At which biaxial strain in the (001) plane does Ca2ZnN2 (I4/mmm) have a band gap of 0.78 eV, within 0.01 eV? Calculations with PBE in GPAW 26.7.0 provide the answer. The calculations can only be run at the following settings: 0, +0.8, +1.6 and +2.4 %.

We start at +2.4 % and obtain 0.89 eV. Since the first run, made at the end of the range, gave a value that was too high, every setting that could lower it lies on the same side. We take +0.8 % next and find 0.82 eV. Drawing a straight line through the last two results, we expect the target near -0.11 %. We run the closest available setting, 0 %, and obtain 0.77 eV. This agrees with the target within the tolerance, which concludes the search.